Selecting from crystals of space group P4/mmm by formation energy

Which of 9 crystals of space group P4/mmm has a formation energy of −2.8983 eV/atom, within 0.1000 eV/atom? We compute the formation energy one candidate at a time with PBE in CP2K.

The mean nearest-neighbour distance of each candidate is known from earlier calculations and listed below.

| candidate | mean nearest-neighbour distance (Å) |
|---|---|
| TaCo2Ir | 2.638 |
| AlCo2Ag | 2.621 |
| BaTaNO2 | 2.233 |
| HfAlC2 | 2.224 |
| BaZrAl2O6 | 2.020 |
| GaInBi2 | 3.332 |
| Sr2AsH | 2.742 |
| Ba2ZrPbO6 | 2.310 |
| Cs2LaTa2O8 | 2.301 |

The choice is guided by earlier results for crystals of space group P4/mmm: where the mean nearest-neighbour distance is larger, the formation energy is mostly higher.

For HfAlC2, the first candidate, the result is −0.1119 eV/atom. Above the target, hence BaZrAl2O6 next, whose mean nearest-neighbour distance of 2.020 Å is smaller. Result: −2.8487 eV/atom. That is within tolerance. This crystal is the one looked for, and the search ends.